Which share of Cd replaced by Be gives CdTe (zinc blende) the Debye temperature we want

So for CdTe (zinc blende), we're looking for the share of Cd replaced by Be where the Debye temperature comes out at 301.90 K, within 10.00 K. The runs are PBEsol, done in VASP 6.6.1. Runs are possible at 0, 25, 75 and 100 %. That's the full list.

We start at 0 %. That gives 159.21 K. Too low at the extreme setting. So we can drop that end and look only the other way. 75 % is next. The result is 258.90 K.

The value moved toward the target but stopped short. So we try 100 %, further along. It gives 330.68 K. We cannot meet the target of 301.90 K with any setting. The two neighbours 75 % and 100 % bracket it. Each one misses. The closer one is 100 %, at 330.68 K. Straight-line interpolation gives about 90 %.